### Finding the pressure that gives Al8Sb3As4N (P3m1) a chosen lattice parameter a

The question is at which pressure the lattice parameter a of Al8Sb3As4N (P3m1) reaches 4.014 Å, within 0.002 Å. Calculations with PBEsol in VASP answer it. Runs are available only at 0, 0.5, 1 and 1.5 GPa.

At 0 GPa, the first run gives 4.035 Å. So far the value is too high. It is known that pressure usually shortens the lattice parameters. The search therefore moves to 1 GPa, which gives 4.014 Å. With this, the target is reached. Two runs were needed in total.